**Searching crystals of two elements for a target transverse speed of sound**

This search covers 9 crystals of two elements. The goal is a transverse speed of sound of 2.64 km/s within 0.10 km/s, and we calculate candidates one at a time using rVV10 in the unnamed plane-wave code. The table below lists the mean atomic mass of each candidate, which is already known.

<table>
<tr><th>candidate</th><th>mean atomic mass (u)</th></tr>
<tr><td>BP (zinc blende)</td><td>20.9</td></tr>
<tr><td>ZrSe2 (I4_1/amd)</td><td>83.1</td></tr>
<tr><td>PdSe2 (Pbca)</td><td>88.1</td></tr>
<tr><td>V2O5 (P-1)</td><td>26.0</td></tr>
<tr><td>GeS (R3m)</td><td>52.3</td></tr>
<tr><td>WTe2 (Pa-3)</td><td>146.3</td></tr>
<tr><td>GeS (rock salt)</td><td>52.3</td></tr>
<tr><td>GeTe (R3m)</td><td>100.1</td></tr>
<tr><td>ZrN (rock salt)</td><td>52.6</td></tr>
</table>

Earlier results for crystals of two elements show that those with a higher mean atomic mass mostly have a lower transverse speed of sound, which helps choose where to look next.

The search begins with PdSe2. Its transverse speed of sound is 1.52 km/s. Below the target. ZrN has a lower mean atomic mass, 52.6 u, and gives 4.53 km/s. Drawing a straight line through the last two points, the target should sit at a mean atomic mass near 74.9 u. The closest remaining candidate is ZrSe2 at 83.1 u, which gives 2.39 km/s. We are closing this search with no hit. Judging by the results so far and the rule we searched by, the mean atomic mass of the wanted crystal should lie between 52.6 u and 83.1 u. None of the untried candidates has a mean atomic mass in that interval. The closest was ZrSe2, with 2.39 km/s.